The goal is the biaxial strain in the (001) plane that brings the mean nearest-neighbour distance of Si2GeC (P-4m2) to 2.1039 Å, with a tolerance of 0.0020 Å. The runs use PBE in GPAW. Our setup supports runs at -2, -1, 0, +1 and +2 % only.

At 0 %, the first calculation yields 2.0829 Å. Because stretching a crystal usually moves its atoms apart, a result that is too low points to +2 % as the next setting. That run gives 2.1044 Å.

With the result inside the tolerance around the target of 2.1039 Å, the search finishes after two runs. By interpolation, the runs give about +1.95 % as the setting for exactly 2.1039 Å.